Finding a wanted change in volume per atom among lanthanum-doped crystals that contain oxygen

The question is which of 11 lanthanum-doped crystals that contain oxygen has a change in volume per atom of 2.8 %, within 0.2 %. I calculated the change in volume per atom for one candidate at a time, with PET-OMAD-S in UPET 0.3.1.

From earlier calculations we have the distance to the site's neighbours for each candidate:

| candidate | crystal structure | defect | mean distance to neighbours (Å) |
|---|---|---|---|
| Zn3CdO4 | P-4m2 | La-doped, cell of 32 atoms | 2.3099 |
| BaTi2As2O | P4/mmm | La-doped, cell of 24 atoms | 3.7363 |
| CaCu2O3 | Pmmn | La-doped, cell of 48 atoms | 2.4796 |
| Mg3Zn5O8 | P3m1 | La-doped, cell of 48 atoms | 2.2959 |
| BaMoO3 | cubic perovskite | La-doped, cell of 40 atoms | 2.8105 |
| ZrO2 | P4_2/nmc | La-doped, cell of 24 atoms | 2.3971 |
| BaZnSO | Cmcm | La-doped, cell of 32 atoms | 2.6441 |
| ZrHf2TiO8 | I-42m | La-doped, cell of 48 atoms | 2.4322 |
| Sr3Ti2NbO9 | P4/mmm | La-doped, cell of 30 atoms | 2.7839 |
| Ba2CuHgO4 | P4/mmm | La-doped, cell of 32 atoms | 2.6696 |
| Ba2SrZr3O9 | P-3m1 | La-doped, cell of 30 atoms | 2.9451 |

I went by a trend seen in earlier results for lanthanum-doped crystals that contain oxygen. Those with a larger distance to the site's neighbours mostly have a smaller change in volume per atom.

La-doped BaMoO3 came first. Its change in volume per atom is -0.4 %. The value is too low. Next came La-doped Mg3Zn5O8, with a smaller distance to the site's neighbours of 2.2959 Å. That gives 2.9 %. With 2.9 %, La-doped Mg3Zn5O8 is within the tolerance. The search ended after two runs.